### Search over biaxial strain in the (0001) plane for a set minimum direct gap in Bi2Te3 (R-3m)

This entry looks for the biaxial strain in the (0001) plane at which Bi2Te3 (R-3m) has a minimum direct gap of 0.182 eV, within 0.008 eV. The runs use optB86b-vdW in VASP. Structures were relaxed beforehand with PBE+D3(BJ). No setting other than -1.5, -0.75, 0, +0.75 and +1.5 % is open for a run.

The search starts at 0 %. The result there is 0.222 eV. This is too high. One run does not show which way to go, so a second run is made at +0.75 %. It gives 0.183 eV. That is within the allowed distance from 0.182 eV. The search is complete.